Search over thickness of a film with (100) faces for a wanted mean nearest-neighbour distance of GeO2 (rutile)

Which thickness of a film with (100) faces gives GeO2 (rutile) a mean nearest-neighbour distance of 1.8854 Å within 0.0010 Å? Runs with PBE in Quantum ESPRESSO 7.5 answer this. Of all settings, only 6.7, 11.2, 15.6 and 20.1 Å can be used for runs.

The first run, at 11.2 Å, gives 1.8753 Å. The result is too low, but a single run does not give the direction. At 15.6 Å: 1.8819 Å. Still short of the target after a step the right way. At 20.1 Å, further on, the result is 1.8855 Å. The search is complete after three runs, as this result lies within tolerance.